**Searching films that contain phosphorus for a target ionisation energy**

Among 11 films that contain phosphorus, I search for an ionisation energy of 5.68 eV within 0.03 eV, using PBE in GPAW for one candidate after another. All structures come from an earlier relaxation with PBEsol. For each candidate, the band gap is available from earlier calculations:

```
candidate         crystal structure                     film  band gap (eV)
AlInAsP(010)                     Pm                   14.3 Å            0.9
Ga3As2P(10-10)               P6_3mc                   10.2 Å            1.0
ZnSnP2(110)                   I-42d                    8.0 Å            0.7
B3PN2(11-20)                   P3m1                    5.5 Å            1.1
Al3SbAsP(010)                    Cm                    6.1 Å            0.2
Ga2PN(11-20)                   P3m1                    5.3 Å            1.1
Na3PS4(001)                   I-43m                   17.3 Å            2.4
ZnGaPS(11-20)                   R3m                    3.8 Å            2.5
Ta3P3Se2O13(100)                  –  10 Å, Se at the surface            0.7
Si15P2N18(0001)                   –    7 Å, P at the surface            1.4
Al2AsP(11-20)                   R3m                    7.9 Å            1.2
```

Among films that contain phosphorus, those with a larger band gap have mostly shown a higher ionisation energy in earlier results. I relied on this when selecting candidates.

Starting with Al2AsP(11-20), I obtain an ionisation energy of 5.55 eV. The last result falls short, so I turn to Si15P2N18(0001), whose band gap of 1.4 eV is larger. This gives 5.57 eV. A linear estimate from the last two results points to a band gap near 2.5 eV. The closest remaining candidate is ZnGaPS(11-20), at 2.5 eV, which gives 5.85 eV. Too high, so next comes Na3PS4(001) with a smaller band gap of 2.4 eV, giving 5.72 eV. I am ending the search without a match. From the results so far and the rule that guided the search, the crystal I want should have a band gap between 1.4 eV and 2.4 eV, but none of the untried candidates falls in that range. The closest result was that of Na3PS4(001), at 5.72 eV.